Sought: the pressure that gives ZnCdSeS (Pmm2) a mean nearest-neighbour distance of 2.4134 Å, within 0.0009 Å. All runs were made with PBEsol in VASP 6.6.1. No settings other than 0, 0.5, 1 and 1.5 GPa were considered in the calculations.

The search is started at 0 GPa, where 2.4202 Å is obtained. The next run used 1 GPa, which gave 2.4075 Å. This setting was chosen on the side indicated by physics, since pressure usually brings the atoms closer together and the preceding value was too high. By a linear estimate from the last two runs, the target lies at about 0.54 GPa. The run is made at the nearest available setting, 0.5 GPa, and gives 2.4136 Å. The deviation from the target is within the tolerance. The search was therefore closed.